We determine the pressure at which Na (bcc) has a mean nearest-neighbour distance of 3.2906 Å. The tolerance is 0.0200 Å. Calculations use PW91 as implemented in SIESTA 5.4.2. Calculations are available only at 0, 2, 4 and 6 GPa.

We start at 2 GPa. This gives 3.4171 Å. The current result is too high. It is known that pressure usually brings the atoms closer together. This points to 6 GPa, which yields 3.2002 Å. A linear estimate places the target near 4.3 GPa. The closest available setting is 4 GPa. The run gives 3.2907 Å. With this result inside the tolerance, the search stops.

A complete list of runs, in order of execution, follows.

```
pressure (GPa)  mean nearest-neighbour distance (Å)
2                                            3.4171
6                                            3.2002
4                                            3.2907
```